The task is to find which of 13 crystals of space group P4/mmm that contain nickel has a density of states near the Fermi level of 1.121 states/eV per atom, within 0.040 states/eV per atom. The density of states near the Fermi level is computed with PBE in GPAW 26.7.0, one candidate at a time. Structural relaxation was done separately, with PBEsol, ahead of the calculations reported here.

The table below gives the known mean atomic mass of each candidate.

| candidate | mean atomic mass (u) |
|---|---|
| NiCu | 61.12 |
| CoNiSi4 | 38.33 |
| Fe6NiPt | 73.61 |
| Co5NiRu2 | 69.44 |
| NiRuGe2 | 76.26 |
| Ca2FeNiO6 | 29.07 |
| Al2NiRu | 53.43 |
| Ni3PtMo4 | 94.37 |
| Ti4Ni3Ir | 69.97 |
| FeNi6Pt | 75.39 |
| NiSi2 | 38.29 |
| Fe2CoNi5 | 58.01 |
| NiMo | 77.32 |

In earlier results for crystals of space group P4/mmm that contain nickel, candidates with a higher mean atomic mass mostly showed a higher density of states near the Fermi level. That trend guides the selection here.

1. We start with NiSi2. It gives 0.361 states/eV per atom.
2. That is below the target, so the next candidate should have a higher mean atomic mass: FeNi6Pt, whose mean atomic mass is 75.39 u. It gives 1.194 states/eV per atom.
3. According to a straight line through the two most recent results, the target corresponds to a mean atomic mass of about 72.14 u. The candidate closest to this value is Fe6NiPt, with 73.61 u, and it produces 0.973 states/eV per atom.

Result of the search: no match. The values computed so far, read against the search rule, place the required mean atomic mass between 73.61 u and 75.39 u. None of the candidates we have not yet tried lies in that range. The value for FeNi6Pt, 1.194 states/eV per atom, was the closest.